The task is to find which of 14 crystals that contain lutetium has an elastic constant C11 of 428.2 GPa, within 10.0 GPa. We calculate the elastic constant C11 one candidate at a time with PET-MAD-S 1.6 in UPET.

We already know the mean nearest-neighbour distance of each candidate from earlier calculations, listed here.

```
candidate,structure,mean nearest-neighbour distance (Å)
LuN,rock salt,2.36
LuS,rock salt,2.69
LuMg,WC type,3.32
Lu2ScCd9,P-3m1,3.13
Sr2LuVO6,P4/mmm,2.11
LuB6,Pm-3m,1.81
LuAlGa2S6,R3,2.41
LuZn3As2P,P-6m2,2.39
LuPdGe,P6_3mc,2.66
Lu2ScAl9,P-3m1,2.91
LuB2C2,P4/mbm,1.73
KLuF4,R-3m,2.26
LuAuPF,R3m,2.36
Lu4AsPSe3,P-6m2,2.76
```

Earlier results show a trend within crystals that contain lutetium. A larger mean nearest-neighbour distance mostly comes with a lower elastic constant C11, which points to the next candidate. First, Lu2ScAl9 yields 155.7 GPa. Below target. Next comes LuB6, with a smaller mean nearest-neighbour distance (1.81 Å), and the result is 433.5 GPa. This crystal satisfies the target of 428.2 GPa within the tolerance, and the search closes after two runs.